# Picking a crystal from crystals of space group Imm2 that contain selenium to match a set mean nearest-neighbour distance

The task is to pick from 11 crystals of space group Imm2 that contain selenium one whose mean nearest-neighbour distance is 2.5317 Å, to within 0.0050 Å. I run r2SCAN+rVV10 calculations in VASP for one candidate after another. I use the known mean atomic mass of the candidates, given in the following table.

\begin{tabular}{lr}
\hline
candidate & mean atomic mass (u) \\
\hline
TaMo3Se8 & 91.7 \\
Cd3Te2Se & 111.9 \\
Nb2WMoSe8 & 91.4 \\
Ta2WMoSe8 & 106.1 \\
TiMo3Se8 & 80.6 \\
WMo3Se2S6 & 68.5 \\
TaW3Se8 & 113.7 \\
WMoSn2Se8 & 95.7 \\
WMo3Se8 & 92.0 \\
VMo3Se8 & 80.9 \\
ReMo3Se8 & 92.2 \\
\hline
\end{tabular}

I choose using a trend from earlier results for crystals of space group Imm2 that contain selenium: where the mean atomic mass is higher, the mean nearest-neighbour distance is mostly larger as well.

My first choice is WMoSn2Se8, which gives 2.6328 Å. To bring the value down I need a lower mean atomic mass, so I calculate TiMo3Se8 (80.6 u) and find 2.5316 Å. The result is within the tolerance, so this is the crystal I wanted.